At what strain along [100] under uniaxial stress is the volume per atom of ZrNbPb2O6 (P4/mmm) equal to 13.655 Å³, within 0.009 Å³? We settle this with PET-OMAD-S calculations in UPET. Keep in mind that the runs are limited to -2.4, -1.2, 0, +1.2 and +2.4 %.

We start at 0 % and get 13.701 Å³. The current value is too high. From physics, stretching a crystal usually gives it more volume, so the search moves on to -2.4 %. The result is 13.615 Å³. Drawing a straight line through the last two results, we expect the target at about -1.3 %. At -1.2 %, the nearest setting we can use, the result is 13.660 Å³. This is within the tolerance, and no further runs are needed.